## Searching among crystals of the Cu3Au type for a given Young's modulus

Calculations with EAM, carried out in LAMMPS 22 Jul 2025 for one candidate after another, are used to find which of 10 crystals of the Cu3Au type has a Young's modulus of 167.1 GPa within 5.0 GPa. The table that follows lists the mean nearest-neighbour distance of each candidate, taken from earlier calculations.

| candidate | mean nearest-neighbour distance (Å) |
|---|---|
| AgPt3 | 2.772 |
| MgPb3 | 3.404 |
| Co3Ag | 2.632 |
| Co3Cu | 2.518 |
| Ag3Pt | 2.824 |
| Cu3Pd | 2.617 |
| Co3Au | 2.613 |
| Ti3Ag | 2.941 |
| AlPb3 | 3.383 |
| AlPt3 | 2.769 |

For crystals of the Cu3Au type, earlier results link a larger mean nearest-neighbour distance to a lower Young's modulus in most cases. The choice of the next candidate follows this rule. A first calculation, for Cu3Pd, yields a Young's modulus of 87.4 GPa. Since the value falls short of the target, the search moves to Co3Cu, whose mean nearest-neighbour distance of 2.518 Å is smaller. Its result is 165.2 GPa. The crystal sought is therefore this one, found within the tolerance of the target after two runs.